**Finding the pressure that gives Sc2ZnSiO6 (I4/m) a chosen band gap**

At which pressure does the band gap of Sc2ZnSiO6 (I4/m) come to 2.00 eV, within 0.01 eV? I answered this with calculations using LDA in the unnamed code. Only 0, 2, 4 and 8 GPa can be used as settings.

Starting at 2 GPa, I obtain 1.96 eV.
Because the result is too low and a single point gives no direction, the next run was at 4 GPa. It yields 1.92 eV.
A linear estimate from the last two points gives about 0.0 GPa, so I chose the nearest available setting, 0 GPa. This yields 2.00 eV.
This is within the tolerance of the target, so I stopped the search here.